## Tuning the density of SnO2 (rutile) by biaxial strain in the (001) plane

At what biaxial strain in the (001) plane does SnO2 (rutile) attain a density of 6.873 g/cm³, to within 0.010 g/cm³? Calculations with PBE+D3(BJ) in GPAW 26.7.0 are used to answer this. Within this study, a crystal can be evaluated at -1, 0, +1 and +2 % only.

At 0 %, the initial calculation yields 6.787 g/cm³. So far the value is too low. It is known that stretching a crystal usually lowers its density. The search therefore moves to −1 %, and the result is 6.875 g/cm³. This agrees with the target of 6.873 g/cm³ within the tolerance, and the search ends after two runs.